At which thickness of a film with (10-10) faces does the density of states near the Fermi level of AuSn (NiAs type) reach 0.514 states/eV per atom, within 0.009 states/eV per atom? Calculations with PBEsol in GPAW 26.7.0 answer this. Values are available at 3.8, 7.5, 11.3 and 15 Å. Other settings have no entries.

First run: at 3.8 Å, 0.598 states/eV per atom.

The first run used a setting at one end of the range. Its result was too high. Only settings on one side are left. The next run uses 11.3 Å and gives 0.512 states/eV per atom. This is within the tolerance. The search ends here.